Searching crystals that contain platinum for a chosen maximum zone-centre phonon frequency without LO shift

The target is a maximum zone-centre phonon frequency without LO shift of 192.3 cm⁻¹, within 7.0 cm⁻¹. The candidates are 13 crystals that contain platinum. One candidate at a time is calculated with PBEsol in the unnamed plane-wave code.

Each candidate has a mean nearest-neighbour distance from earlier calculations. These values are collected in the table.

| candidate | structure | mean nearest-neighbour distance (Å) |
|---|---|---|
| CoPt7 | Fm-3m | 2.7435 |
| TiPt2Mo5 | P-4m2 | 2.5302 |
| PdPtSiGe | P2_1/m | 2.4459 |
| PtWSi | Pnma | 2.3808 |
| InPt7 | Fm-3m | 2.7960 |
| SrGa3Pt | I4mm | 2.6502 |
| PtBi2 | Pa-3 | 2.7772 |
| Cu6PtRh | P-6m2 | 2.5546 |
| Ti2AlPt | I4/mmm | 2.7100 |
| AgPt | WC type | 2.7664 |
| Ta3Pt | Pm-3n | 2.6433 |
| Al7Pt | Fm-3m | 2.7919 |
| PtIrSi | half-Heusler | 2.4341 |

The choice of candidate follows a rule for crystals that contain platinum. In earlier results, a larger mean nearest-neighbour distance mostly came with a lower maximum zone-centre phonon frequency without LO shift.

The first candidate is TiPt2Mo5. Its maximum zone-centre phonon frequency without LO shift comes out as 337.2 cm⁻¹. This is above the target. The next candidate should have a larger mean nearest-neighbour distance. The choice is AgPt (2.7664 Å), which gives 188.0 cm⁻¹. This crystal is the one that was looked for.